For SrSe (rock salt), the minimum direct gap depends on the pressure. This search finds the pressure that gives a minimum direct gap of 3.88 eV, within 0.02 eV. The calculations are done with G0W0@PBE in VASP 6.6.1. PBEsol was used for an earlier relaxation of the crystal structures. The available settings are limited to 0, 2, 4 and 6 GPa.

The search starts at 0 GPa. The result is 4.11 eV. The first run used the setting at one end of the range, and its value is too high. Only settings on one side of it remain. The next run uses 2 GPa. It gives 4.00 eV. A linear estimate from the last two runs puts the target near 4.2 GPa. The closest setting that can be used is 4 GPa. It gives 3.89 eV. The target of 3.88 eV is reached within the tolerance. The search stops after three runs.